The aim was to find the strain along [110] under uniaxial stress at which the mean nearest-neighbour distance of BaMn2Sb2 (I4/mmm) reached 2.8831 Å, within 0.0004 Å. Calculations with MACE-MPA-0 in MACE 0.3.16 were used to answer this. The workflow allowed runs at -2.4, -1.2, 0, +1.2 and +2.4 % and at no other settings.

The search began at 0 %, which gave 2.8816 Å.

At this point the result was too low. It is known that stretching a crystal usually moves its atoms apart. The search therefore moved to +2.4 %, which gave 2.8832 Å. This value was accepted as within the tolerance, which ended the search.